Screening of crystals of space group Amm2 that contain oxygen for a target formation energy

The 16 candidates are crystals of space group Amm2 that contain oxygen, and the aim is a formation energy of -1.1845 eV/atom within 0.0700 eV/atom. Calculations use MACE-MPA-0 in MACE, one candidate per run.

Earlier calculations give the following values of volume per atom for the candidates.

```json
[
  {"candidate": "ZnCdSn4O10", "volume per atom (Å³)": 14.10},
  {"candidate": "InSb3Se2O4", "volume per atom (Å³)": 17.12},
  {"candidate": "KLaRu2O6", "volume per atom (Å³)": 12.66},
  {"candidate": "InAs3Se2O4", "volume per atom (Å³)": 15.42},
  {"candidate": "Ca2ZrSnO6", "volume per atom (Å³)": 15.06},
  {"candidate": "InBi3Se2O4", "volume per atom (Å³)": 18.51},
  {"candidate": "ScNbSn2O6", "volume per atom (Å³)": 14.83},
  {"candidate": "CaMg5GeSnO2", "volume per atom (Å³)": 17.04},
  {"candidate": "ZnCd5O6", "volume per atom (Å³)": 15.35},
  {"candidate": "Li8GeSnO8", "volume per atom (Å³)": 10.59},
  {"candidate": "SrTiO3", "volume per atom (Å³)": 12.36},
  {"candidate": "KTiSn2O6", "volume per atom (Å³)": 20.04},
  {"candidate": "ScTaPb2O6", "volume per atom (Å³)": 14.29},
  {"candidate": "KNaTa2O6", "volume per atom (Å³)": 12.86},
  {"candidate": "NbInPb2O6", "volume per atom (Å³)": 15.18},
  {"candidate": "ScNbGe2O6", "volume per atom (Å³)": 14.31}
]
```

The choice was guided by earlier results for crystals of space group Amm2 that contain oxygen: where the volume per atom is larger, the formation energy is mostly higher as well.

The search starts with KLaRu2O6, for which a formation energy of -1.7966 eV/atom is obtained. Below target, so the next candidate has a larger volume per atom: ScNbSn2O6 at 14.83 Å³, giving -2.3873 eV/atom. Contrary to the rule of thumb, the value for ScNbSn2O6 lies further from the target. Evidently more than the volume per atom matters. The search proceeds. To bring the result up, InBi3Se2O4 is calculated next, with a larger volume per atom of 18.51 Å³. It gives -1.0797 eV/atom. A linear estimate from the last two results places the target near a volume per atom of 18.22 Å³. The closest remaining candidate, InSb3Se2O4 at 17.12 Å³, gives -1.0313 eV/atom. The result for InSb3Se2O4 moved away from the target, against the rule of thumb. So the volume per atom is not all that counts. The search continues. To bring the result down, CaMg5GeSnO2 is calculated next, with a smaller volume per atom of 17.04 Å³. It gives -1.2013 eV/atom. The target of -1.1845 eV/atom is met by this crystal. The search is complete after five runs.